A search of crystals of space group Pm for a given effective hole mass

The question in this section is which of 12 crystals of space group Pm has an effective hole mass of 1.32 mₑ, to within 0.05 mₑ. The effective hole mass was calculated one candidate at a time with PBEsol in GPAW 26.7.0. For each of the candidates, the band gap is known from previous calculations. These values are given below.

| candidate | band gap (eV) |
|---|---|
| AlGaIn2Se4 | 0.7 |
| Mg2ZnCdO4 | 1.4 |
| Si5Ge | 0.4 |
| Zn8Cd2TeSeS8 | 0.6 |
| GaAlSb2 | 0.4 |
| La2Lu2N3F3 | 1.2 |
| Cs2Mg2I3BrCl2 | 3.7 |
| MgCd5Se3S3 | 0.9 |
| Mg2ZnCdS3O | 1.2 |
| Zn6Be2TeSeS6 | 1.0 |
| SiGe2SnO8 | 1.7 |
| LaScInBiO6 | 2.0 |

Among crystals of space group Pm, previous results show that the effective hole mass is mostly larger where the band gap is larger, so the choice was guided by the band gap.

1. The calculation for LaScInBiO6, the first candidate, gives 2.09 mₑ.
2. The value is above the target, so the next candidate has a smaller band gap. This is MgCd5Se3S3 (0.9 eV), which gives 0.27 mₑ.
3. A linear estimate based on the last two results suggests a band gap of about 1.5 eV. Of the remaining crystals, Mg2ZnCdO4 (1.4 eV) lies nearest to this, and its result is 1.03 mₑ.
4. Based on a straight line through the last two results, the band gap needed is about 1.6 eV. The closest remaining candidate is SiGe2SnO8 (1.7 eV), giving 1.35 mₑ.

This is within the tolerance, so this crystal is the one that was being looked for.